**Search for a mean nearest-neighbour distance target among crystals that contain calcium**

Which of the 11 crystals that contain calcium has a mean nearest-neighbour distance of 2.0572 Å, to within 0.0300 Å? Calculations with SevenNet-0 in SevenNet answer this, taking one candidate at a time. The following table gives the known mean atomic mass of all candidates.

```
candidate           mean atomic mass (u)
CaSnS2 (R-3m)                      55.73
Ca3ZnCu2O6 (P2/m)                  34.06
CaCu2Sn2 (Cmcm)                    80.92
SrCaNF (R3m)                       40.18
CaAgAs (P6_3/mmc)                  74.29
BaCaLiMgZn2 (Pm)                   56.57
CaTi4O8 (R-3m)                     27.66
CaMnFeP2 (I-4m2)                   42.56
CaMnO2 (Pmmm)                      31.75
CaRhO3 (Cmcm)                      38.20
Ca2ZrTaO6 (P4/mmm)                 44.83
```

Rule from earlier results, limited to crystals that contain calcium: a higher mean atomic mass mostly goes with a larger mean nearest-neighbour distance. This rule guides the choice. Starting with BaCaLiMgZn2, the calculated mean nearest-neighbour distance is 3.0184 Å. The value is above the target, which calls for a lower mean atomic mass. CaTi4O8, at 27.66 u, gives 2.0403 Å. This crystal is the one sought, and the search ends after two runs.